The question was at which thickness of a hydrogen-capped film with (110) faces the ionisation energy of SiC (zinc blende) reached 5.17 eV, within 0.01 eV. I answered it with calculations using RPBE+D3 in GPAW. I used structures that had been relaxed beforehand with PBE. I was limited to runs at 4.7, 7.8, 10.9 and 14 Å, so no intermediate settings were tried.

The starting point was 10.9 Å, and the run there gave 5.01 eV. Too low, and one point was not enough to know the direction. A second run at 4.7 Å gave 5.17 eV. That matched the target of 5.17 eV within the tolerance, so I stopped.